Which biaxial strain in the (0001) plane brings the volume per atom of Zr3Te2S (R32) to 22.22 Å³? We accept anything within 0.03 Å³. To find out, we run PBE in VASP 6.6.1. Nothing between the listed points is computed. The available settings are -0.8, 0, +0.8 and +1.6 %.

First try: -0.8 %. That gives 22.03 Å³.
Right now we are too low. From physics, stretching a crystal usually gives it more volume. So the next run should use +0.8 %. That run gives 22.45 Å³.
Draw a straight line through the last two runs. It hits the target at about -0.08 %. The nearest setting we can use is 0 %, and it gives 22.24 Å³.
That result falls inside the tolerance. The search ends here, with three runs in total.